## Finding the biaxial strain in the (001) plane that gives Zr2HfTiO8 (C222) the wanted density

In this exercise, the biaxial strain in the (001) plane is varied until the density of Zr2HfTiO8 (C222) lies within 0.007 g/cm³ of 5.799 g/cm³. The density is calculated with LDA in VASP. Runs can only be set up at the following settings: -3, -2, -1 and 0 %.

A first calculation at -2 % yields 5.753 g/cm³. So far the result is too low, and it is known that stretching a crystal usually lowers its density. The search therefore continues with -3 % and obtains 5.801 g/cm³. This result lies within the tolerance, and the search ends here. If one interpolates between the runs, 5.799 g/cm³ itself falls at about -2.96 %.